**Screening crystals that contain oxygen by elastic constant C13**

We look for a crystal among 16 crystals that contain oxygen with an elastic constant C13 of 36.4 GPa. A result within 4.0 GPa counts. Each candidate is calculated on its own with PBEsol in VASP.

The table below lists the volume per atom of each candidate. These values come from earlier calculations.

<table>
<tr><th>candidate</th><th>volume per atom (Å³)</th></tr>
<tr><td>MgBi2O6 (P-42_1m)</td><td>13.2</td></tr>
<tr><td>BaTaAsO2 (P4/mmm)</td><td>17.7</td></tr>
<tr><td>ScAlO3 (R3c)</td><td>9.8</td></tr>
<tr><td>CaCrO4 (I4_1/amd)</td><td>13.5</td></tr>
<tr><td>TlTcO4 (I4_1/a)</td><td>17.5</td></tr>
<tr><td>NaCaO2 (P4/mmm)</td><td>13.3</td></tr>
<tr><td>ScAlGa2O6 (R-3)</td><td>10.3</td></tr>
<tr><td>GaInO2 (R-3m)</td><td>12.7</td></tr>
<tr><td>SrTi2SnO6 (P4/mmm)</td><td>11.9</td></tr>
<tr><td>MoSeO (P4/nmm)</td><td>14.9</td></tr>
<tr><td>Sr2HfNbO6 (P4/mmm)</td><td>13.4</td></tr>
<tr><td>YGaIn2O6 (P-6m2)</td><td>13.1</td></tr>
<tr><td>Rh2O3 (R-3c)</td><td>10.4</td></tr>
<tr><td>NaCu3O2 (R-3m)</td><td>14.3</td></tr>
<tr><td>Bi2O3 (P-3m1)</td><td>15.2</td></tr>
<tr><td>LiAlO2 (P4_12_12)</td><td>10.5</td></tr>
</table>

Among crystals that contain oxygen, a larger volume per atom mostly goes with a lower elastic constant C13. This is known from earlier results. It guided my choice. The first candidate is YGaIn2O6. Its elastic constant C13 comes out as 102.1 GPa. Since the result is too high, we look for a larger volume per atom. BaTaAsO2 has 17.7 Å³. Its result is 38.8 GPa. The value is close enough to 36.4 GPa. This crystal is the answer.